The task is set for Sn (diamond). At which biaxial strain in the (110) plane does its density come to 5.574 g/cm³, within 0.008 g/cm³? Calculations with PBEsol in Quantum ESPRESSO 7.5 are used to answer this. Only the settings -0.8, 0, +0.8 and +1.6 % are available for runs.

A first run at 0 % gives 5.634 g/cm³. The present value is too high. The side to search is set by a known relation: stretching a crystal usually lowers its density. Accordingly +1.6 % is used. It yields 5.521 g/cm³. The target is placed at about +0.85 % by a straight line through the last two runs. The run at +0.8 %, the nearest setting, gives 5.579 g/cm³. With this, the tolerance is met after three runs. No further runs are made.